## Finding the biaxial strain in the (0001) plane that gives AlGa2InS6 (R3) a chosen volume per atom

At which biaxial strain in the (0001) plane does the volume per atom of AlGa2InS6 (R3) reach 19.734 Å³, within 0.050 Å³? Calculations with PET-OMat-S in UPET answer this. A run can be set up at -1.2, 0, +1.2 and +2.4 %, but not at any other setting.

The first run, at 0 %, gives 19.466 Å³.

So far the result is too low. It is known that stretching a crystal usually gives it more volume. This points to +1.2 % as the next setting, which gives 19.766 Å³.

That lies within the tolerance around the target of 19.734 Å³. The search stops here.